### The mean nearest-neighbour distance of MgIn2S4 (spinel) and the share of In replaced by Al that delivers it

The aim here is to find the share of In replaced by Al at which MgIn2S4 (spinel) has a mean nearest-neighbour distance of 2.57 Å, give or take 0.01 Å, using calculations with RPBE in SIESTA. Only certain settings are open to the calculations here, namely 0, 25, 50, 75 and 100 %.

The opening run is made at 25 % and returns 2.53 Å. So far the value is too low, and with a single run there is no telling which direction helps. At 0 %, the second run gives 2.58 Å. That settles it: 0 % gives 2.58 Å, close enough to 2.57 Å, after two runs. To hit 2.57 Å exactly, interpolation between the runs suggests a setting of about 5.0 %.